Which of 11 crystals that contain indium has an effective electron mass of 0.16 mₑ, within 0.03 mₑ? I calculate the effective electron mass with PBE in CP2K 2026.2, one candidate at a time.

For each candidate, the minimum direct gap from earlier calculations is:

| candidate | structure | minimum direct gap (eV) |
|---|---|---|
| AlInCdO4 | R3m | 1.0 |
| Na2InBr2Cl | P3m1 | 3.0 |
| LaScIn2O6 | P-6m2 | 1.3 |
| In8TeSeS6 | Cm | 1.4 |
| Hf2In2O7 | C2/m | 2.6 |
| InCu2BiO4 | P2/m | 1.6 |
| AlIn2AsP2 | I-4m2 | 0.6 |
| AlGa3In4N8 | P-4 | 0.5 |
| LaV2InO8 | I-4m2 | 2.1 |
| Ga3InP4 | Cm | 0.9 |
| Al3In2P5 | R3m | 1.6 |

Earlier results for crystals that contain indium show that those with a larger minimum direct gap mostly have a larger effective electron mass. I use this to choose the next candidate. My first run is for AlIn2AsP2, and the result is 0.06 mₑ. The result is below the target. Next is Ga3InP4, with a larger minimum direct gap of 0.9 eV, which gives 0.08 mₑ. Drawing a straight line through the last two points, I expect the target near a minimum direct gap of 2.1 eV. I take LaV2InO8, at 2.1 eV the nearest one left, and get 1.52 mₑ. A straight line through the last two results puts the target at a minimum direct gap of about 1.0 eV. Of the candidates left, AlInCdO4 comes nearest, with 1.0 eV, and it gives 0.21 mₑ. I did not find a suitable crystal. Based on the results and the guiding rule, the target of 0.16 mₑ calls for a minimum direct gap between 0.9 eV and 1.0 eV, and the candidates not yet computed all lie outside that range. Over four runs, the closest result was for AlInCdO4, with 0.21 mₑ.